## Selecting among sheets that contain silicon by ionisation energy

Among 8 sheets that contain silicon, the search looks for one with an ionisation energy of 6.705 eV, within 0.060 eV. Each candidate is calculated separately with r2SCAN+D3(BJ) in the unnamed plane-wave code.

The following table lists the band gap for each candidate, taken from earlier calculations.

| candidate | form | band gap (eV) |
|---|---|---|
| ScSiSe3 | single layer | 1.63 |
| SiS | 2 layers | 0.35 |
| SiTe2 | single layer | 1.71 |
| Al2Si4O11 | 2 layers | 5.05 |
| YSiTe3 | single layer | 1.30 |
| SiSbTe3 | single layer | 1.34 |
| SiS2 | parallel, S over a deeper S | 1.75 |
| SiBiTe3 | 3 layers | 1.27 |

Earlier results for sheets that contain silicon show that those with a larger band gap mostly have a higher ionisation energy. The search uses this to choose the next candidate.

The first candidate is SiS, with an ionisation energy of 5.056 eV.

The result is too low, so the next candidate has a larger band gap: SiS2, with 1.75 eV. It gives 6.734 eV.

The value meets the target 6.705 eV within the tolerance, so this crystal is the result of the search.